Target: a volume per atom of 10.43 Å³ for Si3N4 (P6_3/m), within 0.02 Å³. Parameter: pressure. Method: PBE in the unnamed code. Calculations are available only at the following settings: 0, 3, 6 and 9 GPa.

The first run, at 9 GPa, gives 10.26 Å³. So far the value is too low. It is known that pressure lowers the volume per atom. The next setting is therefore 6 GPa, which gives 10.38 Å³. The change was in the right direction but too small. A run further on, at 3 GPa, yields 10.50 Å³. Settings 3 GPa and 6 GPa are adjacent among those available, and the target of 10.43 Å³ lies between their results. Neither result is within the tolerance. The closest is that of 6 GPa, at 10.38 Å³. Linear interpolation between the two results reaches 10.43 Å³ at about 4.8 GPa.